Among 14 crystals that contain selenium, the search looks for a density of 2.794 g/cm³, allowing 0.200 g/cm³. Each candidate is calculated separately with r2SCAN+D3(BJ) in the unnamed code. The candidates and their known mean atomic masses:

| candidate | mean atomic mass (u) |
|---|---|
| NiSe2 (CdI2 type) | 72.21 |
| PdSe2 (Pnnm) | 88.12 |
| Sb4Te3Se2S (Cm) | 105.98 |
| H5SeC9ClO (P-1) | 14.33 |
| KLiSe (P4/nmm) | 41.67 |
| Mo2SeS3 (P3m1) | 61.18 |
| NbTeSe (P-3m1) | 99.83 |
| WMo3Se6S2 (Cm) | 84.14 |
| BaYSe2F (P4/mmm) | 80.64 |
| Mg4Hg2Te3Se3 (P3m1) | 93.18 |
| Mo4Se3S5 (P3m1) | 65.08 |
| InSbSe3 (R3m) | 94.70 |
| ZrSeS (C2/m) | 67.42 |
| Sn4Se7S (P3m1) | 88.31 |

The choice of the next candidate follows a trend from earlier results for crystals that contain selenium: where the mean atomic mass is higher, the density is mostly higher as well.

1. For BaYSe2F, the first candidate, the density is 4.989 g/cm³.
2. The value is too high. The candidate Mo2SeS3 has a lower mean atomic mass, 61.18 u, and its result is 5.493 g/cm³.
3. The result for Mo2SeS3 moved away from the target, against the rule of thumb. The mean atomic mass alone does not decide the outcome. The search continues. Since the value is above the target, the search moves to a lower mean atomic mass. H5SeC9ClO, at 14.33 u, yields 2.105 g/cm³.
4. Too low. A crystal with a higher mean atomic mass is chosen, KLiSe (41.67 u), and gives 2.930 g/cm³.

This matches 2.794 g/cm³ within the tolerance. The search ends here.